**In search of the right biaxial strain in the (001) plane: the mean nearest-neighbour distance of SiGe2Sn3 (Imm2)**

Calculations with LDA, performed in CP2K, are used to locate the biaxial strain in the (001) plane at which SiGe2Sn3 (Imm2) has a mean nearest-neighbour distance of 2.5387 Å, within 0.0020 Å. Calculations are available only at the following settings: -2, -1, 0, +1 and +2 %.

Starting at +2 % gives a value of 2.5712 Å. It is well established that stretching a crystal usually moves its atoms apart. As the current result was too high, the setting +1 % was the sensible next choice, and it returned 2.5606 Å. Drawing a straight line through the last two points places the target near −1.1 %. The run is made at −1 %, the nearest possible setting, and returns 2.5396 Å. That is close enough to the target of 2.5387 Å, so the search stops after three runs.